Screening crystals of space group Imm2 for a chosen band gap

Runs with PBEsol0 in VASP 6.6.1 are used to find a crystal with a band gap of 1.864 eV, within 0.070 eV. There are 13 crystals of space group Imm2 to choose from, and they are calculated one at a time. Before these calculations, all structures were relaxed with r2SCAN.

For every candidate, the mean atomic mass is already known. It is given in the table below.

| candidate | mean atomic mass (u) |
|---|---|
| Al2GaSb2As | 73.69 |
| In3AsP2 | 80.22 |
| SnPb2Te2Se | 144.55 |
| GaIn4Sb5 | 113.78 |
| GaB2Sb2As | 68.30 |
| Al3AsP2 | 36.30 |
| YScInN3 | 48.45 |
| AlGa2In2Sb5 | 100.49 |
| GaIn4As5 | 90.36 |
| Ga3AsP2 | 57.67 |
| YScGaN3 | 40.93 |
| YScAlN3 | 33.81 |
| YScBN3 | 31.12 |

The choice of candidates is guided by earlier results. For crystals of space group Imm2, those with a higher mean atomic mass mostly have a smaller band gap.

Candidate 1 is SnPb2Te2Se, with a band gap of 1.097 eV. This is below the target. The next crystal is GaIn4Sb5, whose mean atomic mass of 113.78 u is lower. It gives 0.719 eV. The result for GaIn4Sb5 moved away from the target, against the rule of thumb. So the mean atomic mass is not all that counts. The search goes on. Since the value falls short of the target, a crystal with a lower mean atomic mass is chosen next. This is Ga3AsP2, at 57.67 u, which gives 2.689 eV. A linear estimate gives about 81.17 u for the mean atomic mass. Among the remaining crystals, In3AsP2 at 80.22 u is nearest. It gives 1.519 eV. The last two results define a straight line. It reaches the target at a mean atomic mass of about 73.57 u. Al2GaSb2As is nearest among those left, at 73.69 u, and it gives 1.885 eV. The tolerance is met. The search ends after five runs.